**Finding the biaxial strain in the (0001) plane at which AlGa4P5 (R3m) reaches a wanted minimum direct gap**

At which biaxial strain in the (0001) plane does the minimum direct gap of AlGa4P5 (R3m) reach 1.925 eV, within 0.008 eV? We answer this with LDA calculations in CP2K. Runs can be performed at -2.25, -1.5, -0.75 and 0 %, but not at any intermediate setting.

At 0 %, the first result is 1.702 eV. The first run used an end setting of the range and gave a value that is too low, so only settings on one side remain. We therefore continue with -0.75 %, which gives 1.817 eV. A linear estimate from the last two results points to about -1.45 %, so we run at -1.5 % and obtain 1.902 eV. The last step went the right way but not far enough, so we go on to -2.25 %, which gives 1.941 eV. Between the neighbouring settings -2.25 % and -1.5 % the result passes through 1.925 eV, yet neither run falls within the tolerance. Of the two, -2.25 % is closer, giving 1.941 eV. Interpolating linearly, we expect the target at roughly -1.94 %.

For reference, all of these runs are collected below in the order they were carried out.

```
strain (%),minimum direct gap (eV)
0,1.702
-0.75,1.817
-1.5,1.902
-2.25,1.941
```